## Searching crystals that contain tungsten for a target formation energy

We ask which of 12 crystals that contain tungsten has a formation energy of 0.19 eV/atom, within 0.04 eV/atom. We compute the formation energy for one candidate at a time with PBE in CP2K. For guidance, the known mean atomic mass of each candidate appears below.

| candidate | structure | mean atomic mass (u) |
|---|---|---|
| ZrWSi3Ge | Amm2 | 72 |
| TaNbW2S7O | Cm | 73 |
| W4BO | I-4m2 | 127 |
| ZnW6SiS6 | P-6 | 99 |
| WSi2 | P6_422 | 80 |
| VWSi3Ge | Amm2 | 65 |
| VW2N3 | Amm2 | 77 |
| Ta2WCN2 | Pm | 98 |
| Nb3WSi4 | Pm | 72 |
| Hf3Zn4W3 | Amm2 | 135 |
| ZnW6SiTe6 | P-6 | 140 |
| TaWCN | R3m | 98 |

The choice of candidates follows a trend in earlier results for crystals that contain tungsten. There, a higher mean atomic mass mostly comes with a higher formation energy.

The first candidate is ZnW6SiS6. Its formation energy comes out as -0.14 eV/atom. The result undershoots. A higher mean atomic mass should help, so we take W4BO (127 u). It returns -0.12 eV/atom. The result is too low. We therefore pick a crystal with a higher mean atomic mass: ZnW6SiTe6, at 140 u. It gives 0.21 eV/atom. This crystal is therefore the one sought, and the search ends.